Searching over share of Sn replaced by Ge for a target density in SiSn (rock salt)

Our question: at what share of Sn replaced by Ge does the density of SiSn (rock salt) reach 5.442 g/cm³, within 0.040 g/cm³? We answer it with PET-OMAD-S calculations in UPET. Keep in mind that we cannot pick any setting we like. Runs exist for 0, 25, 50, 75 and 100 % and nothing else.

The first run is at 100 %. It gives 4.842 g/cm³. The first run sat at the edge of the available settings. Its result was too low, so every remaining candidate lies on one side. We try 75 % and get 5.032 g/cm³. A linear estimate from the last two runs puts the target near 21 %. We take the closest setting we have, 25 %. The result is 5.429 g/cm³. The search ends here. 5.429 g/cm³ at 25 % meets the target of 5.442 g/cm³.